Screening crystals that contain chromium for elastic constant C13

Which of 9 crystals that contain chromium has an elastic constant C13 of 114.3 GPa, within 3.0 GPa? Candidates are calculated one after another with CHGNet 0.3.0 in the chgnet package. From earlier calculations, the volume per atom of every candidate is already known:

```
candidate,structure,volume per atom (Å³)
CrB2,P6/mmm,7.465
CrReO6,P4/mmm,13.201
CrSO6,P4/mmm,11.252
LiCrS2,P-3m1,16.045
Cr3NiO6,R3,10.097
CrMoO6,P4/mmm,13.323
NaCrS2,P-3m1,18.145
LuCrFeO4,R3m,12.683
CrIn6O12,R-3,12.413
```

For crystals that contain chromium, earlier results show that the elastic constant C13 is mostly lower where the volume per atom is larger. This rule guides which candidate comes next.

The search opens with CrMoO6, whose elastic constant C13 comes out as 28.1 GPa. Since the result falls short of the target, CrB2 follows, its volume per atom being smaller at 7.465 Å³. The result is 114.9 GPa. Here the crystal that was looked for is found, and no further candidates are needed.